At what biaxial strain in the (010) plane does the density of SiGe4SnPb2 (Amm2) come to 6.02 g/cm³, within 0.01 g/cm³? Calculations with SevenNet-l3i5 in SevenNet answer this. The computed data cover only the settings -1.5, -0.75, 0, +0.75 and +1.5 %.

Initially, at −1.5 %, the value is 6.17 g/cm³.

With the current value too high, the search moves to −0.75 %, because stretching a crystal usually lowers its density. This setting gives 6.13 g/cm³.

A linear estimate places the target at about +1.31 %. The run at the nearest setting, +1.5 %, yields 6.02 g/cm³.

The result matches the target of 6.02 g/cm³ within the tolerance, so the search ends after three runs.